At which biaxial strain in the (001) plane does the band gap of AlGa2P3 (I-4m2) reach 1.80 eV, within 0.01 eV? We answer this with r2SCAN calculations in GPAW 26.7.0. The available runs cover -2.4, -1.6, -0.8 and 0 %, and no other settings.

The first run, at 0 %, gives 1.95 eV.

With -1.6 %, the next run gives 1.79 eV. This is the only direction left, because the first run used the last setting at one end of the range and its value was too high.

We are within the tolerance now, so the search stops here after two runs.

For exactly 1.80 eV, interpolating between the runs gives a setting of about -1.500 %.